Tuning the band gap of Ge2SeS (Pmc2_1) by biaxial strain in the (001) plane

Using PBE0@PBE in GPAW, we look for the biaxial strain in the (001) plane at which the band gap of Ge2SeS (Pmc2_1) comes to 1.850 eV, with a tolerance of 0.080 eV. Before these calculations, we relax the crystal structures with rev-vdW-DF2. Our runs are limited to the settings -1.5, 0, +1.5 and +3 %.

We begin with a run at 0 %, which gives 2.060 eV. This is too high, and one run does not show which way to move, so we make a second run at +3 %. It gives 2.328 eV. We fit a straight line to the last two runs and find the target at roughly −2.4 %. Running at −1.5 %, the nearest available setting, gives 1.668 eV. The target of 1.850 eV lies between the results for −1.5 % and 0 %, two neighbouring settings, but neither result falls within the tolerance. The closest is −1.5 %, with 1.668 eV. A straight line between the two results reaches the target at about −0.8 %.